### Exercise: setting the mean nearest-neighbour distance of CuAuPd2Sn2 (P-3m1) by changing the pressure

In this exercise, we look for the pressure at which CuAuPd2Sn2 (P-3m1) has a mean nearest-neighbour distance of 2.6988 Å, to within 0.0030 Å. The calculations use PBE in the unnamed plane-wave code. The settings you can choose from are 0, 2.5, 5, 7.5 and 10 GPa, and nothing in between can be run.

The calculation at 10 GPa comes out at 2.6854 Å. The current value is too low. We know that pressure usually brings the atoms closer together. That points to 5 GPa as the next setting, and it gives 2.7119 Å. A linear estimate based on the last two runs points to about 7.5 GPa. We take the nearest available setting, 7.5 GPa, which gives 2.6984 Å. The result is within the tolerance, and the search is finished after three runs.